Which of 10 crystals that contain iron reaches a density of 3.5 g/cm³, within 0.3 g/cm³? SevenNet-l3i5 calculations in SevenNet test one candidate at a time.

Already known for all candidates is the mean atomic mass:

```json
[
  {"candidate": "FeCoSi4", "structure": "R-3m", "mean atomic mass (u)": 37.85},
  {"candidate": "Sc2TaNbFe2Ru2", "structure": "P4mm", "mean atomic mass (u)": 84.70},
  {"candidate": "Al3FeCo2Ni2", "structure": "I4mm", "mean atomic mass (u)": 46.51},
  {"candidate": "FeSn", "structure": "P6/mmm", "mean atomic mass (u)": 87.28},
  {"candidate": "LiFeS2", "structure": "P-3m1", "mean atomic mass (u)": 31.73},
  {"candidate": "CsSrFe4As4", "structure": "C2/m", "mean atomic mass (u)": 74.36},
  {"candidate": "FeSnPb", "structure": "Ima2", "mean atomic mass (u)": 127.25},
  {"candidate": "CrFeNi2", "structure": "Pmmm", "mean atomic mass (u)": 56.31},
  {"candidate": "FeCoNi4Pt2", "structure": "Pmmm", "mean atomic mass (u)": 92.46},
  {"candidate": "MnFe2Co5Pt4", "structure": "Pmmm", "mean atomic mass (u)": 103.47}
]
```

Since a higher mean atomic mass has mostly meant a higher density for crystals that contain iron in earlier results, the next candidate is picked by its mean atomic mass.

Al3FeCo2Ni2 comes first. Its density is 6.5 g/cm³. The result is too high. Next comes LiFeS2, whose mean atomic mass is lower (31.73 u). It gives 3.7 g/cm³. With this result the search has found its crystal, after two runs.